### Adjusting pressure to reach a chosen minimum direct gap in MgGeO2 (P4mm)

Question: at which pressure does the minimum direct gap of MgGeO2 (P4mm) reach 3.24 eV, within 0.04 eV? Calculations with GLLB-SC in GPAW 26.7.0 are used to find out. Geometries come from an earlier relaxation with rev-vdW-DF2. Calculations are limited to 0, 1.5, 3 and 6 GPa.

The first setting tried is 0 GPa, which gives 3.68 eV.

With the first run at the end of the range and the result too high, the search can only go one way. 3 GPa comes next and gives 3.25 eV.

Close enough to 3.24 eV. Stopped after two runs.